Of 11 crystals with the Heusler structure, we looked for one with a minimum optical phonon frequency of 86.7 cm⁻¹ to within 6.0 cm⁻¹, calculating the minimum optical phonon frequency with PBEsol in VASP for one candidate at a time.

Earlier calculations had given the bulk modulus for every candidate, as listed below.

| candidate | bulk modulus (GPa) |
|---|---|
| HfNi2Sn | 172.4 |
| ScNi2Sn | 143.8 |
| LiCo2Sn | 142.7 |
| YPd2Pb | 111.1 |
| MnFe2Si | 265.1 |
| AgRu2W | 278.4 |
| LiZnCu2 | 96.6 |
| Li2InPb | 36.7 |
| ZrNi2Sn | 165.1 |
| Li2InCu | 46.3 |
| HfVFe2 | 201.7 |

Among crystals with the Heusler structure, earlier results had shown that the minimum optical phonon frequency was mostly higher where the bulk modulus was higher. We used this to pick candidates.

The search began with ZrNi2Sn, at 105.9 cm⁻¹. The result was above the target, so LiCo2Sn came next, at a lower bulk modulus of 142.7 GPa. It gave 200.0 cm⁻¹. Contrary to the rule of thumb, LiCo2Sn took the result further from the target. The bulk modulus alone did not decide the outcome, and we continued. Since the result was too high, we chose Li2InPb, with a lower bulk modulus of 36.7 GPa. It gave 71.9 cm⁻¹. A straight line through the last two results put the target at a bulk modulus of about 48.9 GPa. Of those left, Li2InCu came nearest, at 46.3 GPa, and gave 90.0 cm⁻¹. That matched the target of 86.7 cm⁻¹, so the search stopped after four runs.